### Choosing the biaxial strain in the (0001) plane for a target volume per atom in Hf2TiC3 (P-3m1)

For Hf2TiC3 (P-3m1), we search for the biaxial strain in the (0001) plane that gives a volume per atom of 12.050 Å³, with a tolerance of 0.030 Å³. The calculations use PBE in VASP. The available settings are -1.5, -0.75, 0, +0.75 and +1.5 %. Nothing in between can be computed.

The first setting is 0 %, which gives 11.785 Å³. We know that stretching a crystal usually gives it more volume. With the current value too low, that points towards +0.75 %, and the run there gives 11.914 Å³. Drawing a straight line through the last two results, the target lies near +1.54 %. The nearest available setting, +1.5 %, gives 12.041 Å³. The result lies within the tolerance, which completes the search.